We ask at which pressure the mean nearest-neighbour distance of Cd2Sn2TeS3 (Pmmm) reaches 2.851 Å, within 0.003 Å, and answer this with PBE calculations in VASP 6.6.1. Runs are available at 0, 1, 2, 3 and 4 GPa and at no other settings.

At 4 GPa, the starting point, the result is 2.795 Å.

The value so far is too low. Since pressure usually brings the atoms closer together, the next run moved to 3 GPa, which gave 2.808 Å.

From a straight line through the last pair of results, the target should be reached near -0.3 GPa. The nearest setting available to us is 0 GPa, and it yields 2.851 Å.

This is within the tolerance of the target value, so the search ends here after three runs.